For BAs (wurtzite), we vary the biaxial strain in the (0001) plane and calculate the strain normal to the plane with PBEsol in VASP until it meets -0.319 %, within 0.040 %. Our setup supports runs at -2.4, -1.2, +1.2 and +2.4 % only.

The first run, at -1.2 %, gives 0.191 %. The value so far is too high. Since a crystal that is stretched in a plane usually gets thinner across it, the search moves to +1.2 %, which gives -0.171 %.

From a linear estimate on the last two points, the target lies at about +2.2 %. The run at the nearest setting, +2.4 %, gives -0.323 %. The result matches the target of -0.319 % within the tolerance, and the search stops after three runs.